Which of 13 crystals of space group P3m1 that contain oxygen has an elastic constant C44 of 11.6 GPa, within 2.0 GPa? We calculate the elastic constant C44 for one candidate at a time, with SevenNet-l3i5 in SevenNet.

For each candidate, earlier calculations provide the mean nearest-neighbour distance. We list these values below.

| candidate | mean nearest-neighbour distance (Å) |
|---|---|
| LaY2TiO6 | 2.241 |
| CdCu2O3 | 2.014 |
| ScInO3 | 2.137 |
| LaY2ScO6 | 2.269 |
| Ga2CO | 1.979 |
| BeCu3O4 | 1.826 |
| Tl2CO | 2.258 |
| ZrHfCO | 2.300 |
| In2CO | 2.194 |
| GaCuO2 | 1.908 |
| YScTi2O6 | 2.110 |
| ZnHgO2 | 2.063 |
| LuScBi2O6 | 2.266 |

Earlier results for crystals of space group P3m1 that contain oxygen show that those with a larger mean nearest-neighbour distance mostly have a higher elastic constant C44. We use this to guide the choice.

The first candidate is Ga2CO. Its elastic constant C44 comes out as 51.0 GPa. The result lies above the target. The next candidate needs a smaller mean nearest-neighbour distance. We take BeCu3O4 (1.826 Å) and get 12.8 GPa. That matches the target of 11.6 GPa, and we stop here after two runs.